# Screening crystals that contain nitrogen by density

The question here is which of 14 crystals that contain nitrogen has a density of 5.556 g/cm³, within 0.090 g/cm³. We calculate the density for one candidate at a time, using LDA in CP2K 2026.2. For every candidate we already know the mean atomic mass, as listed below.

```
candidate,structure,mean atomic mass (u)
Al2Ga3InAs3N3,P31m,53.73
Ga2AsN,R3m,57.09
Ga2InN3,P6_3/mcm,49.38
Ga5AsP3N,R3m,53.05
Bi3N5,Imm2,87.12
Al2Ga3Sb2N3,R3m,54.87
ScGaN2,Pmc2_1,35.67
Al7As2P3N2,Cm,32.83
Si3Ge2CN8,Pm,25.26
Y2ScAlN4,P2/m,38.22
YAlN2,R-3m,35.98
ScAlN2,P-4m2,24.99
Sc6GaInN8,C2/m,35.40
Sc2BN3,P3m1,23.79
```

For crystals that contain nitrogen, earlier calculations show that the density is mostly higher where the mean atomic mass is higher. We made use of this trend when choosing candidates.

1. For Bi3N5, the first candidate, the calculated density is 9.770 g/cm³.
2. Since the value is too high, the next choice is Y2ScAlN4, with a lower mean atomic mass of 38.22 u. Its result is 5.387 g/cm³.
3. The last result falls short, so we go to Ga2InN3, where the mean atomic mass is higher (49.38 u). The calculation gives 5.024 g/cm³.
4. Ga2InN3 did not behave as the rule of thumb predicts, so the mean atomic mass is not all that counts. The search continues from here. To bring the value up, we take Al2Ga3Sb2N3, which has a higher mean atomic mass (54.87 u). This gives 5.518 g/cm³.

This is the crystal we were looking for, so the search ends here.